## Matching the mean nearest-neighbour distance of Si5Ge2SnC4 (P3m1) to a target by changing the biaxial strain in the (10-10) plane

At which biaxial strain in the (10-10) plane does the mean nearest-neighbour distance of Si5Ge2SnC4 (P3m1) reach 1.9897 Å, within 0.0007 Å? We answer this with PET-OMAD-S calculations in UPET 0.3.1. The available settings are 0, +0.5, +1 and +1.5 %. No other settings can be run.

We start at 0 %. The result is 1.9814 Å. The value so far is too low. Since stretching a crystal usually moves its atoms apart, the next setting is +1 %. It gives 1.9881 Å. The direction was right, the step too short. We continue to +1.5 % and get 1.9917 Å. The target of 1.9897 Å lies between the results for +1 % and +1.5 %, which are neighbouring settings. Neither result is within the tolerance. The closest is +1 %, with 1.9881 Å. A straight line between the two results reaches the target at about +1.22 %.